### Finding the strain along [001] under uniaxial stress that gives HfTi7O16 (P1) a chosen uniaxial stress

The question here is which strain along [001] under uniaxial stress gives HfTi7O16 (P1) a uniaxial stress of −1.8 GPa, to within 0.4 GPa. Calculations with r2SCAN, run in VASP 6.6.1, are used to answer it. The possible settings for a run are limited to -2, -1, +1 and +2 %, so the answer has to be found among these values.

A first calculation at +2 % returns 3.6 GPa. Because more stretching needs more tensile stress, a result that is too high tells us which side to search next. The protocol takes −1 % and obtains −1.7 GPa. This value satisfies the tolerance, so the protocol stops at this point.